**The band gap of AlGa3InSb5 (Imm2) as a function of biaxial strain in the (001) plane: locating a target value**

The question is at which biaxial strain in the (001) plane the band gap of AlGa3InSb5 (Imm2) reaches 0.290 eV, within 0.010 eV. We answer it with r2SCAN calculations in VASP 6.6.1. The crystal structures had been relaxed with PBE before these calculations. No settings other than -2.4, -1.2, 0 and +2.4 % can be used for a run.

The starting point is 0 %, with a result of 0.204 eV. This is too low, and one point alone does not tell us which way to move. The second run, at -1.2 %, gives 0.253 eV. From a linear estimate through the two most recent runs, the target should lie at about -2.1 %. The next run is at -2.4 %, the nearest available setting, and gives 0.295 eV. That is close enough to the target, and no further run is needed.